To find where the minimum direct gap of Sr2NbAlO6 (P4/mmm) equals 1.95 eV within 0.01 eV, we vary the strain along [001] under uniaxial stress and calculate each setting with mBJ in VASP. All crystal structures are relaxed beforehand with HSE06. We compute this quantity only at -2, -1, 0, +1 and +2 %.

We start at -1 % and obtain 2.00 eV. Being too high, this result needs a second run to indicate the direction. At +1 %, we obtain 2.08 eV. A linear estimate from the last two runs puts the target near -2.2 %, so we run at -2 %, the closest available setting, and obtain 1.96 eV. With this value inside the tolerance around the target of 1.95 eV, the search concludes.